At which share of Se replaced by Te does the mean nearest-neighbour distance of PbSe (rock salt) come to 3.18 Å? The tolerance is 0.01 Å. To answer this, I ran PBEsol calculations in Quantum ESPRESSO. The calculations can only be done at 0, 25, 50, 75 and 100 %.

The first calculation is at 50 %. The result is 3.14 Å. So far the value is too low. A single run cannot show the direction. The next run is at 0 %. It gives 3.05 Å. A straight line through the last two runs reaches the target at about 72 %. The nearest available setting is 75 %. It gives 3.18 Å. This is within the tolerance. The search is complete.